Which of 16 crystals of four elements has a longitudinal speed of sound of 3.74 km/s, within 0.10 km/s? The longitudinal speed of sound is calculated with PET-OMAD-S in UPET, one candidate at a time. The mean atomic mass of each candidate is already known:

| candidate | mean atomic mass (u) |
|---|---|
| LaYRu6B4 (P6/mmm) | 73.12 |
| Al3InSb2As2 (P-4m2) | 73.64 |
| KLiHgTe2 (I-4m2) | 100.37 |
| AlIn4BAs6 (P3m1) | 78.88 |
| Ga3In2Sb2As3 (Imm2) | 90.71 |
| Al2Ga2PN3 (Pm) | 33.30 |
| BaCaMg4As4 (P2/m) | 57.43 |
| HfTiTa2Si8 (Pm) | 67.74 |
| AlInAg2Te4 (I-4) | 108.49 |
| Ca2YPC (P4/mmm) | 42.41 |
| Pd3PtSiGe3 (Imm2) | 95.04 |
| Ga5As2PN2 (R3m) | 55.74 |
| Cd2Pb6Se5S3 (Pm) | 122.44 |
| CdSn2Se2S (P3m1) | 89.97 |
| Al2Ga4As3P3 (C2) | 54.21 |
| Al6As2PN3 (P31m) | 32.06 |

For crystals of four elements, earlier results link a higher mean atomic mass to lower values of longitudinal speed of sound in most cases, which guides the choice of candidate.

The search starts with Al2Ga4As3P3: 5.48 km/s. The value is too high, so CdSn2Se2S is tried next for its higher mean atomic mass of 89.97 u. It gives 3.76 km/s. This is the crystal that was looked for, and the search ends.